## Finding the biaxial strain in the (0001) plane at which TiCoGe (P-62m) reaches a target volume per atom

At which biaxial strain in the (0001) plane does the volume per atom of TiCoGe (P-62m) come to 13.930 Å³, within 0.020 Å³? This was determined from PBE calculations in VASP 6.6.1. Only the settings -1.5, -0.75, 0, +0.75 and +1.5 % are accessible in the present set of runs.

Starting from -1.5 %, we obtain 13.582 Å³. At this stage the result was too low. It is known that stretching a crystal usually gives it more volume, so -0.75 % was chosen next, giving 13.684 Å³. A straight line through the last two runs reaches the target at about +1.06 %. The nearest available setting, +0.75 %, gives 13.863 Å³. The linear estimate from the last two runs is about +1.31 %. Choosing the nearest setting, +1.5 %, gives 13.938 Å³. Since this result is within the tolerance, no further runs were needed. In total, the search took four runs.